This search covers 9 crystals of four elements. The target is a band gap of 1.756 eV, within 0.100 eV, calculated with LDA in Quantum ESPRESSO 7.5 for one candidate at a time. The structures used were those relaxed previously with PBEsol, a separate method. The following table lists the mean atomic mass of each candidate, which is already known.

| candidate | structure | mean atomic mass (u) |
|---|---|---|
| ScAlIn4N6 | P3m1 | 51.27 |
| ZrTiSi2O8 | Pm | 26.94 |
| Zr3HfTiN5 | Imm2 | 57.01 |
| AlCd3Pt3As | Pmm2 | 128.05 |
| LiAg3H4F8 | R-3m | 30.41 |
| Fe4Sb2TeSe | P-6m2 | 84.18 |
| Ga2InCu3O6 | C2/m | 45.07 |
| Ba2HfTiO6 | P4mm | 59.70 |
| Mn2NiPdSb2 | R3m | 86.42 |

Earlier results for crystals of four elements show that those with a higher mean atomic mass mostly have a smaller band gap. This guides the choice of candidates.

1. Starting with ZrTiSi2O8, the result is 4.178 eV.
2. The value lies above the target. The next candidate has a higher mean atomic mass: Mn2NiPdSb2, at 86.42 u, which gives 0.000 eV.
3. Drawing a straight line through the two latest results gives a mean atomic mass of about 61.42 u. Ba2HfTiO6, with 59.70 u, is closest among those left and yields 2.424 eV.
4. Since the result is too high, Fe4Sb2TeSe is chosen next for its higher mean atomic mass of 84.18 u. The result is 0.000 eV.

The search ends here without a match. On the results so far and the rule guiding the search, the sought crystal should have a mean atomic mass between 59.70 u and 84.18 u, but none of the untried candidates falls in that range. The nearest result was that of Ba2HfTiO6, at 2.424 eV.